Which of 8 crystals that contain zirconium reaches a formation energy of -0.608 eV/atom, within 0.100 eV/atom? To answer this, I computed the formation energy of one candidate at a time with PBEsol in VASP 6.6.1.

From earlier calculations, I compiled the volume per atom of all candidates, as listed below.

```
candidate       structure  volume per atom (Å³)
ZrHfSiC            P4/mmm                  15.7
ZrTi2Ta2N5            R3m                  10.3
ZrHf2O6            I4/mmm                  10.6
ZrTi2FeNi2         P2_1/m                  14.0
ZrTiO4             P4/mmm                  10.0
SrZr2PbO6            Cmmm                  13.9
Zr2Zn2CuAg3Se8         C2                  24.2
ZrSiO4             P2_1/c                  10.0
```

For crystals that contain zirconium, previous results indicate that the formation energy is mostly higher when the volume per atom is larger. This guided my selection.

I started the search with SrZr2PbO6, whose formation energy came out as -2.978 eV/atom. The result lies below the target, which calls for a larger volume per atom. I took Zr2Zn2CuAg3Se8, at 24.2 Å³, and its calculation gave -0.563 eV/atom. With this result inside the tolerance, I identified this crystal as the one sought.